Finding the pressure that gives Sr2TiSnO6 (Pmm2) the wanted band gap

At which pressure does the band gap of Sr2TiSnO6 (Pmm2) reach 3.734 eV, within 0.007 eV? We answer this with calculations using HSE06+D3(BJ)-ATM in the unnamed code. A different method, PBEsol, was used earlier to relax the crystal structures. The available settings are 0, 2.5, 5 and 7.5 GPa, and runs can only be done at these values.

Our first run is at 0 GPa. It gives 3.877 eV. Here is what we know so far: the first run used the end of the range, and its value is too high. The remaining settings all lie on one side of it. Trying 2.5 GPa next, we get 3.813 eV. Following a straight line through the last two runs, the target should be at about 5.6 GPa. So we try 5 GPa, the nearest available setting, and get 3.769 eV. With a straight line through the two latest results, we expect the target near 7.0 GPa. The nearest setting we have is 7.5 GPa, and there we get 3.731 eV. We have hit the target of 3.734 eV closely enough, so no more runs are needed. In total the search took four runs.